Which of 10 crystals of space group Pmmn has a density of 9.24 g/cm³, within 0.20 g/cm³? The candidates are calculated one by one with PBEsol in VASP. The known mean atomic masses of the candidates are listed in the table below.

| candidate | mean atomic mass (u) |
|---|---|
| CoCu | 61 |
| NiAg2Sn | 98 |
| YAlN2 | 36 |
| TiNb | 70 |
| InPtSn | 143 |
| VNi4Mo | 64 |
| HfTiN2 | 64 |
| ZrHfSe4 | 98 |
| NiPdSi2 | 55 |
| ZrHfN2 | 74 |

Within crystals of space group Pmmn, earlier results show a higher density mostly accompanying a higher mean atomic mass, which guides the selection. A first calculation for NiAg2Sn yields 10.12 g/cm³. Since the value is too high, a candidate with a lower mean atomic mass follows, namely ZrHfN2 with 74 u. The calculation gives 10.68 g/cm³. Contrary to expectation from the rule of thumb, the result for ZrHfN2 moved away from the target. The mean atomic mass is thus only a partial guide, and the search goes on. As the value exceeds the target, the next candidate is chosen with a lower mean atomic mass. This is CoCu (61 u), which yields 9.38 g/cm³. This identifies the crystal sought, after three runs.